Finding the biaxial strain in the (110) plane that gives InBN2 (P-4m2) a chosen volume per atom

The biaxial strain in the (110) plane is varied until the volume per atom of InBN2 (P-4m2), calculated with SevenNet-0 in SevenNet 0.13.0, lies within 0.009 Å³ of 10.255 Å³. The choice is limited to -1, -0.5, 0, +0.5 and +1 %, since runs are possible only there.

Starting at 0 %, the value is 10.325 Å³. −0.5 % comes next and gives 10.280 Å³. It was chosen because the value so far is too high and stretching a crystal usually gives it more volume.

A linear estimate from the last two runs puts the target near −0.78 %. The closest available setting is −1 %, which gives 10.233 Å³. No setting meets the target of 10.255 Å³. It lies between the results for −1 % and −0.5 %, and the closer of these is −1 % with 10.233 Å³. Linear interpolation places the target near −0.77 %.

For reference, the runs are listed below in the order they were made.

| strain (%) | volume per atom (Å³) |
|---|---|
| 0 | 10.325 |
| −0.5 | 10.280 |
| −1 | 10.233 |